### Searching crystals of space group R-3m that contain tellurium for a wanted lattice parameter a

We looked for a crystal among 11 crystals of space group R-3m that contain tellurium whose lattice parameter a is 3.94 Å, with a tolerance of 0.02 Å. Each candidate was calculated in turn with rev-vdW-DF2 in VASP 6.6.1. To guide the search, the table shows the known mean atomic mass of each candidate.

```
candidate  mean atomic mass (u)
Bi2TeI                   168.12
As2Te2Se                  96.80
ZnBi2Te4                 141.96
Al2GeTe4                  91.00
BTe                       69.20
CoBi2Te4                 141.04
AlPbTe                   120.59
Bi4Te5Se                 155.29
Ga2Te2Se                  94.72
PdTe                     117.01
Pt3Te4                   156.52
```

To pick candidates, we used a trend from earlier results for crystals of space group R-3m that contain tellurium. There, a higher mean atomic mass mostly comes with a larger lattice parameter a.

The first candidate is ZnBi2Te4, and its lattice parameter a comes out as 4.33 Å.

The result is too high. Al2GeTe4, with a mean atomic mass of 91.00 u, is a candidate with a lower mean atomic mass, and it gives 3.94 Å.

Since this is within the tolerance of the target, we can stop here.